The aim is to identify the strain along [010] under uniaxial stress for which GaCuBr4 (C2/m) exhibits a transverse strain of 0.271 % within 0.060 %. The calculations employ SevenNet-l3i5+D3(BJ) as implemented in SevenNet. Runs could be performed exclusively at -1, -0.5, +0.5 and +1 %, and no intermediate settings were considered.

A first calculation is made at +0.5 %, giving -0.291 %.

The value obtained so far is too low. Since a crystal that is stretched in one direction usually shrinks across it, the next run used -0.5 %, which gave 0.253 %.

With this result inside the tolerance, the search is complete after two runs in total.